The task: among 11 crystals of space group P3m1 that contain germanium, find one with a density of 5.038 g/cm³, give or take 0.100 g/cm³. Each candidate is calculated separately with LDA, using GPAW 26.7.0. To guide the choice, we use the mean atomic mass, which is known for all candidates:

```
candidate    mean atomic mass (u)
Si3Ge2PbC2                   57.6
CaGaGeH                      45.9
Si3GeC2                      30.2
Mo3Ge2Sn2C3                  70.7
Si2Ge5C                      53.9
SiGe                         50.4
BaGaGeH                      70.2
Si3Ge5Pb3C                   90.1
SrGaGeH                      57.7
Ti2SiGe3                     57.0
Si3Ge4Sn                     61.7
```

Earlier results for crystals of space group P3m1 that contain germanium show that those with a higher mean atomic mass mostly have a higher density. We use this to guide the choice. Starting with CaGaGeH, we get 4.628 g/cm³. This is too low, so a crystal with a higher mean atomic mass is chosen next: Si2Ge5C, with a mean atomic mass of 53.9 u. It gives 4.746 g/cm³. Drawing a straight line through the last two points, we expect the target near a mean atomic mass of 73.7 u. The closest candidate left is Mo3Ge2Sn2C3, at 70.7 u. Its result is 7.056 g/cm³. From the last two results, a straight line points to a mean atomic mass of about 56.0 u. Among those left, Ti2SiGe3 is closest with 57.0 u. The calculation gives 5.086 g/cm³. This crystal fits the target, and the search is done.